For 8 films with (11-20) faces that contain nitrogen, PBE calculations in GPAW 26.7.0 determine the ionisation energy one crystal at a time until one matches 5.234 eV within 0.060 eV. Earlier calculations supply these values of the band gap for the candidates:

```
candidate       crystal structure   film  band gap (eV)
SrMg2N2(11-20)              P-3m1  3.6 Å            0.5
YInN2(11-20)                 R-3m  3.4 Å            0.4
ZnSiN2(11-20)                 R3m  9.3 Å            1.2
ZnSnN2(11-20)                 R3m  8.5 Å            0.2
AlGaAsN(11-20)                R3m  3.6 Å            2.2
Ga2PN(11-20)                  R3m  7.1 Å            1.0
CdSiN2(11-20)                 R3m  6.3 Å            0.7
InN(11-20)               wurtzite  9.0 Å            0.4
```

Earlier results for films with (11-20) faces that contain nitrogen show that those with a larger band gap mostly have a higher ionisation energy. This guides the choice among the candidates.

1. The search begins with AlGaAsN(11-20), which gives 5.440 eV.
2. That is too high, so the next candidate has a smaller band gap: ZnSiN2(11-20), at 1.2 eV. It gives 5.407 eV.
3. To bring the value down, the next candidate is Ga2PN(11-20), with a smaller band gap of 1.0 eV. It gives 5.267 eV.

That matches the target of 5.234 eV within the tolerance, and the search ends after three runs.